## Pressure as a means of fixing the volume per atom of HgSnPb3S5 (I4mm)

This experiment determines, with PBEsol in VASP 6.6.1, the pressure at which HgSnPb3S5 (I4mm) has a volume per atom within 0.1 Å³ of 23.6 Å³. Only the settings 0, 1, 2 and 4 GPa are available for the calculations.

The first run is made at 0 GPa and gives 24.4 Å³. The current result is too high. It is known that pressure lowers the volume per atom, so the search moves to 2 GPa, where the value is 23.6 Å³. With this result inside the tolerance, the search is concluded.